At which strain along [111] under uniaxial stress does the uniaxial stress of Cu2O (Pn-3m) come to 0.093 GPa, within 0.010 GPa? Calculations with PBEsol, run in GPAW, are used to find out. Results can only be obtained for -3, -1.5, +1.5 and +3 %.

A first run at -1.5 % yields -0.124 GPa.

At this stage the result is too low. It is known that more stretching needs more tensile stress, so the search moved to +1.5 %, which gave 0.092 GPa. As this is within the tolerance around the target, the search ends.